Among 9 crystals that contain zinc, a crystal with a density of 6.0 g/cm³ ± 0.1 g/cm³ is sought. Candidates are calculated one after another using the unnamed code at the PBE level.

The mean atomic mass of each candidate is already known and is listed below.

```
candidate           mean atomic mass (u)
TaZn2B3 (Pmmm)                     57.36
Zn2O3 (Fd-3m)                      35.75
ZnSb2C (P-4m2)                     80.23
ZnCd2TeO2 (P4/mmm)                 74.97
Zn2Bi (P6/mmm)                    113.25
ZnS (zinc blende)                  48.72
ZnO (P6_3mc)                       40.69
ZnTe3O (Cmmm)                      92.84
ZnS3 (P-42_1m)                     40.39
```

For crystals that contain zinc, earlier results indicate that the density is mostly higher where the mean atomic mass is higher. The candidates are chosen on this basis. ZnS3 was calculated first and yielded 2.4 g/cm³. Being below the target, the result points to a higher mean atomic mass. For ZnTe3O (mean atomic mass 92.84 u), the calculation gave 6.2 g/cm³. Since the value was above the target, ZnSb2C was tried next, with a lower mean atomic mass of 80.23 u. The result was 5.9 g/cm³. With this result inside the tolerance, the search among the crystals was concluded after three runs.